Selection from crystals that contain lithium by density

Here the question is which of 10 crystals that contain lithium reaches a density of 8.26 g/cm³ within 0.10 g/cm³, answered by calculating one candidate at a time with PBE in VASP. The table that follows gives the mean atomic mass of each candidate, known in advance.

| candidate | mean atomic mass (u) |
|---|---|
| LiHf2O2 (P4/mmm) | 79.2 |
| NaLi3S2 (P-3m1) | 18.0 |
| LiH5 (Amm2) | 2.0 |
| CsLiCr2Te2S3 (Cm) | 66.1 |
| LiSc3 (Cu3Au type) | 35.5 |
| Li3Y (P6_3/mmc) | 27.4 |
| Li3ZrO (P4/mmm) | 25.6 |
| Cs3Li4Cd (Pm-3m) | 67.4 |
| LiH3 (I4/mmm) | 2.5 |
| Li4Zr3O (P3m1) | 39.7 |

Earlier results for crystals that contain lithium show that those with a higher mean atomic mass mostly have a higher density. This trend guided the choice of candidates.

The search opens with CsLiCr2Te2S3, whose density comes out at 3.71 g/cm³. Since the value is below the target, the next choice is LiHf2O2, whose mean atomic mass is higher at 79.2 u. The result is 8.29 g/cm³. Because this result lies within the tolerance, this crystal is the one sought, identified after two runs.